Which of these 10 crystals of space group I4/mmm has a volume per atom of 14.448 Å³, within 0.600 Å³? We calculate the volume per atom one candidate at a time, using PBE in VASP 6.6.1. The mean atomic mass of each candidate is already known:

```
candidate	mean atomic mass (u)
MgFe2B2	31.5
La2Tl10Fe	182.9
PrIn8Co4	99.6
TmZn8Cr4	69.2
Ni3Pd2	77.8
SnPb2S3	104.9
AlPb2	147.1
YNi2P2	53.6
Sr2RhO4	48.9
K2La2Hf3O10	61.9
```

For crystals of space group I4/mmm, earlier results show a trend: those with a higher mean atomic mass mostly have a larger volume per atom. The search uses this. Run 1 is AlPb2. The volume per atom comes out at 27.612 Å³. Too high. We choose K2La2Hf3O10, with a lower mean atomic mass of 61.9 u. It gives 15.256 Å³. A linear estimate puts the target at about 56.3 u in mean atomic mass. The nearest candidate left is YNi2P2, with 53.6 u. Result: 14.152 Å³. This is the crystal that was looked for. The search ends after three runs.